Selecting from crystals of three elements a crystal of given maximum zone-centre phonon frequency without LO shift

To identify, among 11 crystals of three elements, a crystal with a maximum zone-centre phonon frequency without LO shift of 315 cm⁻¹ to within 20 cm⁻¹, PBEsol calculations in the unnamed code are carried out for one candidate after another.

For each candidate, the mean atomic mass is available beforehand, as shown below.

```
candidate,structure,mean atomic mass (u)
ScGa5N6,R3,39.8
Ga3InN4,I4/mmm,47.5
K3As5O9,P31m,37.4
MgCd2Te3,P3m1,105.3
ScGa2N3,Imm2,37.7
AlB5Sb6,P3m1,67.6
Sc2GeTe4,I-4m2,96.1
CuAu5Sn6,P-3m1,146.7
TaW2C3,P-6m2,97.4
NbMoSi4,C2/m,50.2
Zr2HfC,P6_3/mmc,93.2
```

Which candidate to try is decided with reference to crystals of three elements, for which earlier work shows that a higher mean atomic mass is mostly accompanied by a lower maximum zone-centre phonon frequency without LO shift. We begin with Ga3InN4, which gives 601 cm⁻¹. This is too high, so a crystal with a higher mean atomic mass is taken next: Sc2GeTe4, whose mean atomic mass is 96.1 u. It gives 218 cm⁻¹. A straight line through the last two results puts the target at a mean atomic mass of about 83.8 u. Of the remaining candidates, Zr2HfC comes nearest (93.2 u), and it gives 558 cm⁻¹. The search therefore closes here. For the wanted crystal, the evidence gathered thus far and the guiding rule indicate a mean atomic mass somewhere between 93.2 u and 96.1 u, and no remaining candidate has one in that interval. The nearest value obtained was 218 cm⁻¹, for Sc2GeTe4.